**On the biaxial strain in the (11-20) plane required for a given volume per atom of GaP (R-3m)**

Which biaxial strain in the (11-20) plane brings the volume per atom of GaP (R-3m) to 19.84 Å³, within 0.03 Å³? Calculations with MACE-MPA-0+D3(BJ) in MACE 0.3.16 can answer this. Please keep in mind that only -1, -0.5, 0, +0.5 and +1 % can be computed. Intermediate settings are not accessible.

At 0 %, the calculation gives 20.05 Å³. Because stretching a crystal usually gives it more volume, and the current value is too high, the appropriate next step is -1 %. The run there gives 19.79 Å³. The next setting, -0.5 %, lies between -1 % and 0 %, whose results bracket the target. It gave 19.92 Å³. Neither -1 % nor -0.5 % gives a result within the tolerance, although the target of 19.84 Å³ lies between their results and the two are neighbouring settings. The search therefore ends with no match. The better of the two is -1 %, at 19.79 Å³, and a straight line between the results would meet the target near -0.81 %.